# A target defect formation energy among gallium vacancies in crystals that contain arsenic

The goal is to find, among 9 gallium vacancies in crystals that contain arsenic, a crystal with a defect formation energy of 3.15 eV. A deviation of 0.04 eV is accepted. The defect formation energy of each candidate is computed separately with PBE in GPAW. The outward shift of the neighbours of each candidate is known from earlier calculations. The values are listed below.

```
candidate    crystal structure                                                defect  mean outward shift of neighbours (Å)
AlGa2As3                 I-4m2                          Ga vacancy, cell of 53 atoms                                 −0.16
AlGa2SbAs2                Imm2           Ga vacancy (next to 4 As), cell of 29 atoms                                 −0.18
GaAs               zinc blende                          Ga vacancy, cell of 31 atoms                                 −0.18
Ga2SbAs                   Pmm2  Ga vacancy (next to 3 As and 1 Sb), cell of 23 atoms                                 −0.35
Ga3InSb2As2               Amm2            Ga vacancy (site 1 of 2), cell of 31 atoms                                 −0.25
GaAlAs2                  P-4m2                          Ga vacancy, cell of 31 atoms                                 −0.14
AlGa7As8                    Cm            Ga vacancy (site 4 of 5), cell of 31 atoms                                 −0.18
GaBAs2                     R3m                          Ga vacancy, cell of 27 atoms                                 −0.32
AlGa2Sb2As                  Cm  Ga vacancy (next to 1 As and 3 Sb), cell of 35 atoms                                 −0.24
```

Among gallium vacancies in crystals that contain arsenic, a larger outward shift of the neighbours mostly goes with a higher defect formation energy. The search uses this rule to choose the next candidate. We start with the Ga vacancy in Ga2SbAs. The calculation gives 2.52 eV. Too low, so we move to a larger outward shift of the neighbours. The candidate is the Ga vacancy in Ga3InSb2As2, at −0.25 Å. The calculation yields 2.42 eV. The Ga vacancy in Ga3InSb2As2 does not follow the rule of thumb. Its result lies further from the target, so other factors besides outward shift of the neighbours matter. With the result below the target, I go to a larger outward shift of the neighbours and calculate the Ga vacancy in AlGa2SbAs2 (−0.18 Å). It gives 3.13 eV. This matches the target of 3.15 eV within the tolerance. It is the crystal that was sought.